**Adjustment of the density of ZnSiN2 (R3m) by pressure**

The aim is to determine the pressure for which ZnSiN2 (R3m) attains a density of 4.95 g/cm³, within a tolerance of 0.02 g/cm³. The calculations are carried out in the unnamed plane-wave code with r2SCAN. Calculations are available only at the following settings: 0, 5, 10 and 15 GPa.

The first run, at 0 GPa, gives 4.82 g/cm³. So far the result is too low. It is known that pressure raises the density. The search therefore moves to 10 GPa, which yields 5.06 g/cm³. The straight line defined by the last two runs meets the target at approximately 5.4 GPa. The next run is therefore made at 5 GPa, the nearest available setting, giving 4.95 g/cm³. This lies within the tolerance around the target of 4.95 g/cm³, and the search ends after three runs.